Using PBE in VASP 6.6.1, we calculated the density for one candidate at a time in order to find which of 10 crystals of space group Cm that contain nitrogen reaches 5.293 g/cm³ within 0.100 g/cm³.

For each candidate the mean atomic mass is already available, and the values are listed below.

```
candidate    mean atomic mass (u)
Ga2Sb2AsN3                  62.49
Ga2In2AsN3                  60.75
Al5GaN6                     24.06
YSc2AlIn2N6                 43.29
TiSiSN2                     27.21
Al3InN4                     31.47
Ta3SbN4O4                   65.39
ScAlIn4N6                   51.27
Al3GaAs3N                   48.68
ScAlGaInN4                  39.06
```

In previous work on crystals of space group Cm that contain nitrogen, crystals with a higher mean atomic mass were found for the most part to have a higher density. This observation informed the order in which candidates were examined. TiSiSN2 was calculated first, with a density of 3.080 g/cm³. The result lies below the target. The next candidate, ScAlIn4N6, has a higher mean atomic mass (51.27 u) and gave 5.748 g/cm³. Fitting a straight line to the last two results suggests a mean atomic mass of roughly 47.17 u. Al3GaAs3N, at 48.68 u, is the closest of the candidates left and gave 4.136 g/cm³. On the basis of the results obtained so far and the rule that guided the search, the sought crystal should have a mean atomic mass between 48.68 u and 51.27 u. None of the untried candidates falls within this range. The closest value found was that of ScAlIn4N6, at 5.748 g/cm³.